# Finding the thickness of a film with (110) faces that gives GaP (zinc blende) a chosen ionisation energy

For GaP (zinc blende) we are looking for the thickness of a film with (110) faces that gives an ionisation energy of 5.579 eV, with a tolerance of 0.010 eV. The calculations use PBEsol in Quantum ESPRESSO 7.5. The list of possible settings is short: 3.9, 7.7, 11.6 and 15.4 Å. Nothing outside that list can be run.

At 11.6 Å, our first calculation comes out at 5.312 eV. That falls short of the target. Since one run can't show the direction, we also try 15.4 Å, which gives 5.296 eV. Since the last step went the wrong way, we try 7.7 Å on the opposite side and get 5.362 eV. That step went the right way but not far enough, so we go on to 3.9 Å. It gives 5.583 eV. That is within the tolerance of the target, so the search ends here.